**MgZnCdO3 (Cmc2_1): locating a target lattice parameter a as a function of share of O replaced by S**

A target lattice parameter a of 3.8872 Å for MgZnCdO3 (Cmc2_1), within 0.0300 Å, is approached by varying the share of O replaced by S, with each run computed using SevenNet-l3i5 in SevenNet. The accessible settings were limited to 0, 16.7, 66.7, 83.3 and 100 %, and no intermediate values were considered.

At 66.7 %, a value of 3.8117 Å is obtained. As this value lies below the target and the direction of change is not yet known, a second run is performed at 100 %, giving 4.0174 Å. A straight line through the last two runs reaches the target at about 79 %. The nearest available setting, 83.3 %, gives 3.8913 Å. The tolerance is therefore satisfied, and the search was completed after three runs.

Every run is reported in the table below in the order in which it was made.

```
share replaced (%)   a (Å)
66.7                3.8117
100                 4.0174
83.3                3.8913
```